For InSe (R3m), the pressure giving a band gap of 0.84 eV (within 0.01 eV) is determined by r2SCAN+D3(BJ) calculations in VASP. Runs can be made at 0, 1.5, 3 and 4.5 GPa and at no other settings.

At 0 GPa, the first run yields 0.82 eV. With the value of the first run too low at the extreme setting, the search can proceed in one direction only. It continues with 3 GPa, giving 0.91 eV. Since the target falls between the runs at 0 GPa and 3 GPa, the next run is at 1.5 GPa, giving 0.84 eV. This lies within the tolerance, and the search is complete.